Searching among crystals of space group Pm-3m for a target band gap

The question is which of 10 crystals of space group Pm-3m reaches a band gap of 7.760 eV, to within 0.300 eV. Each candidate is calculated in turn using G0W0@PBE in VASP 6.6.1. The calculations used crystal structures that had been relaxed beforehand with PBE. Each candidate's mean atomic mass is known in advance and is given in the following table.

<table>
<tr><th>candidate</th><th>mean atomic mass (u)</th></tr>
<tr><td>Sr3CdF8</td><td>43.9</td></tr>
<tr><td>Na3LiCl4</td><td>27.2</td></tr>
<tr><td>Zn3CdF8</td><td>38.4</td></tr>
<tr><td>Na3ClO</td><td>24.1</td></tr>
<tr><td>Li4BrCl3</td><td>26.8</td></tr>
<tr><td>NaLi3F4</td><td>15.0</td></tr>
<tr><td>Mg3CdO4</td><td>31.2</td></tr>
<tr><td>ScAl3N4</td><td>22.7</td></tr>
<tr><td>Na3LiF4</td><td>19.0</td></tr>
<tr><td>Ca3SbN</td><td>51.2</td></tr>
</table>

For crystals of space group Pm-3m, earlier results show that a higher mean atomic mass mostly goes with a smaller band gap, and the choice of candidates followed this trend.

Na3LiF4 is calculated first, with a result of 10.743 eV.

Because this is too high, we move to a higher mean atomic mass and calculate Na3LiCl4, whose mean atomic mass is 27.2 u. This gives 7.926 eV.

This crystal meets the target within the tolerance, which ended the search after two runs.